Finding the pressure that gives SrSe (rock salt) a chosen mean nearest-neighbour distance

Calculations with PBEsol in Quantum ESPRESSO 7.5 are used to find the pressure at which the mean nearest-neighbour distance of SrSe (rock salt) comes to 3.021 Å, within 0.005 Å. Calculations can be run only at the settings 0, 2, 4 and 6 GPa, so the answer has to be taken from among these values.

The result of the first run, at 0 GPa, is 3.098 Å.

Here the value is too high, and pressure usually brings the atoms closer together. This points to 4 GPa as the next setting, which yields 3.021 Å. The target, 3.021 Å, is reached within the tolerance, so the search ends.